# Matching a target transverse speed of sound within a set of crystals that contain nickel

Calculations with EAM in LAMMPS 22 Jul 2025, performed for one candidate at a time, were used to find which of 11 crystals that contain nickel has a transverse speed of sound of 2.434 km/s, within 0.030 km/s. As a starting point, the following table gives the mean nearest-neighbour distance of each candidate from earlier calculations.

```
candidate       structure  mean nearest-neighbour distance (Å)
Co3Ni4Pt             P2/m                                2.479
Fe2Co6Ni6PdPt       I-42m                                2.505
ZrNi3          Cu3Au type                                2.627
Fe2Ni4PdPt             Pm                                2.508
Co4Ni5Cu3            Pmm2                                2.507
FeNi2Pd2Pt             C2                                2.611
CoNiPt2              Pmm2                                2.520
FeCo2Ni              P2/m                                2.505
Fe2Ni3Pt3           P-4m2                                2.550
FeNiCu5Pt            Amm2                                2.518
FeCoNi2              R-3m                                2.504
```

Earlier results for crystals that contain nickel show that those with a larger mean nearest-neighbour distance mostly have a lower transverse speed of sound, and this trend guided the choice of candidates.

1. For FeNiCu5Pt, the first candidate, the calculated transverse speed of sound is 2.159 km/s.
2. The result falls short of the target. Moving to a smaller mean nearest-neighbour distance, we calculated Co3Ni4Pt (2.479 Å) and obtained 2.489 km/s.
3. Being too high, the value calls for a larger mean nearest-neighbour distance. For Fe2Co6Ni6PdPt, with 2.505 Å, the result is 2.447 km/s.

No other candidates were needed, because this crystal meets the target of 2.434 km/s within the tolerance.